The question is which of 12 crystals of space group P1 has a band gap of 4.14 eV, within 0.10 eV. The band gap is calculated for one candidate at a time with PBEsol in ABINIT. Values of the formation energy from earlier calculations are available for all candidates and are collected below.

| candidate | formation energy (eV/atom) |
|---|---|
| ZrSiGe2O8 | -2.308 |
| Li4GeSn3N4O4 | -1.042 |
| Sc2TaNbO8 | -3.216 |
| AlBP2 | -0.242 |
| Ga4SbAs2P | -0.258 |
| Al6GaBP8 | -0.459 |
| Al3InB2N6 | -1.034 |
| Sc2Al4GaInO12 | -2.852 |
| ScAl6GaN8 | -1.398 |
| YSc2InN4 | -1.436 |
| ZnCuAgSnSe4 | -0.335 |
| YSc2GaN4 | -1.485 |

For crystals of space group P1, the band gap is mostly smaller where the formation energy is higher, according to earlier results. This relation informs the selection. For Al6GaBP8, the first candidate, the result is 1.22 eV. Because the result lies below the target, the choice falls on a crystal with a lower formation energy, namely ZrSiGe2O8 (-2.308 eV/atom). The calculated value is 4.18 eV. This crystal is therefore the one sought, and the search ends here.